Which biaxial strain in the (100) plane brings the mean nearest-neighbour distance of Si5GeSn2 (R3m) to 2.4284 Å, give or take 0.0020 Å? The answer comes from PET-OMat-S calculations in UPET. No values are stored for settings other than -1, 0, +1 and +2 %.

First, at 0 %: 2.4431 Å. It is known that stretching a crystal usually moves its atoms apart. With the current value too high, the next setting is -1 %, and it gives 2.4286 Å. Since this lies within the tolerance of the target, no further runs are needed.